Search among crystals of space group Cm for a crystal with a given band gap

The aim is to find, among 8 crystals of space group Cm, a crystal whose band gap is within 0.07 eV of 0.33 eV. Each candidate is calculated in turn with PBE in VASP. Earlier calculations give the following values of mean nearest-neighbour distance for the candidates.

\begin{tabular}{lr}
\hline
candidate & mean nearest-neighbour distance (Å) \\
\hline
Sc2TaNbO8 & 1.957 \\
Ba2Sr2Si5Sn3 & 2.781 \\
Al2In3AsP4 & 2.462 \\
YSc2AlN4 & 2.150 \\
AlIn4Sb5 & 2.802 \\
Mg4CdO5 & 2.011 \\
ZnCd6Te6Se & 2.764 \\
MgCd5O6 & 2.148 \\
\hline
\end{tabular}

Since earlier results for crystals of space group Cm show that a larger mean nearest-neighbour distance mostly goes with a smaller band gap, the choice follows this trend.

1. First, Al2In3AsP4 is calculated, giving 1.07 eV.
2. Since the result is too high, we turn to a larger mean nearest-neighbour distance and take ZnCd6Te6Se (2.764 Å). It gives 0.54 eV.
3. A larger mean nearest-neighbour distance should lower the result, so AlIn4Sb5 (2.802 Å) is calculated next, giving 0.00 eV.
4. Too low. The next candidate has a smaller mean nearest-neighbour distance: Ba2Sr2Si5Sn3, at 2.781 Å, gives 0.00 eV.

The search ended with no match. The guiding rule and the results so far place the mean nearest-neighbour distance of the wanted crystal between 2.764 Å and 2.781 Å. No untried candidate lies in this interval. Closest result: ZnCd6Te6Se, with 0.54 eV.